# Finding the pressure at which GeSn (I-4m2) reaches a target lattice parameter a

Which pressure gives GeSn (I-4m2) a lattice parameter a of 5.3343 Å, to within 0.0080 Å? This is determined by calculations with PET-OMAD-S in UPET 0.3.1. The choice of setting is restricted to 0, 2, 4 and 6 GPa.

A first calculation at 4 GPa yields 5.3571 Å.

Value too high. The correction follows from the fact that pressure usually shortens the lattice parameters, so 6 GPa is run next and gives 5.3158 Å.

The target, 5.3343 Å, lies between the results for 4 GPa and 6 GPa, which are adjacent settings. Both miss the tolerance. Closest: 6 GPa (5.3158 Å). A straight line between the two points gives about 5.1 GPa.